Searching crystals of four elements for a given transverse speed of sound

This section looks for one among 15 crystals of four elements with a transverse speed of sound of 1.880 km/s, within 0.080 km/s. Candidates are calculated one at a time with SevenNet-0 in SevenNet 0.13.0.

The following table collects known values. It lists the mean nearest-neighbour distance of each candidate, as found in earlier calculations.

\begin{tabular}{lrr}
\hline
candidate & structure & mean nearest-neighbour distance (Å) \\
\hline
Al2In3As4P & R3m & 2.5450 \\
AlGa2InS6 & R3 & 2.4171 \\
Sc2GaInSe6 & R3 & 2.6562 \\
AlGaInAs3 & P3m1 & 2.5110 \\
GaHgSn2O6 & R3 & 2.0814 \\
Mg3HgSe2S2 & P3m1 & 2.5220 \\
Ag4GeCS6 & Cm & 2.1349 \\
NiSnBi2O6 & R3 & 2.1309 \\
Zn2CdCo6Si3 & Cmmm & 2.4083 \\
ScAl2RuO6 & R3 & 1.9284 \\
Sr3Hf2NbO9 & P4/mmm & 2.2276 \\
TiMo2CN2 & P-6m2 & 2.1767 \\
Hf2TiVO8 & Cm & 1.9146 \\
MgZnGa4O8 & F-43m & 2.0044 \\
Zn3AlGaO6 & R3m & 1.9623 \\
\hline
\end{tabular}

Earlier work on crystals of four elements gives a rule. A larger mean nearest-neighbour distance mostly means a lower transverse speed of sound. The search follows this rule.

The search begins with ScAl2RuO6, which gives 3.780 km/s.

Since this is too high, Sc2GaInSe6 is chosen next. Its mean nearest-neighbour distance, 2.6562 Å, is larger. It gives 1.721 km/s.

On a straight line through the last two points, the target lies at a mean nearest-neighbour distance of about 2.6000 Å. Al2In3As4P, with 2.5450 Å, is nearest among those left. Its result is 2.047 km/s.

The wanted mean nearest-neighbour distance lies between 2.5450 Å and 2.6562 Å, judging by the results and the rule that guided the search. No untried candidate falls in this range. The search therefore ends here, after three runs. The closest value was 1.721 km/s, for Sc2GaInSe6.